The aim is a phonon-limited hole mobility at 300 K of 42.3 cm²/(V s) (tolerance 0.4 cm²/(V s)) for CdZnS2 (P-4m2), to be reached by varying the biaxial strain in the (001) plane. Calculations use PBEsol in Quantum ESPRESSO 7.5. The mobility also draws on other calculations: HSE06 bands from VASP, and GGA electron–phonon couplings from Quantum ESPRESSO. Runs can be carried out only at -0.5, 0, +0.5 and +1 %, with no intermediate settings.

We start at −0.5 % and obtain 46.6 cm²/(V s).

The first run used a setting at one end of the available range and gave a value above the target, so only settings on one side remain. The next run, at 0 %, gives 44.8 cm²/(V s).

From a straight line through the last two runs, the target lies near +0.69 %. Running at the nearest setting, +0.5 %, yields 42.1 cm²/(V s).

This value falls inside the tolerance, which concludes the search.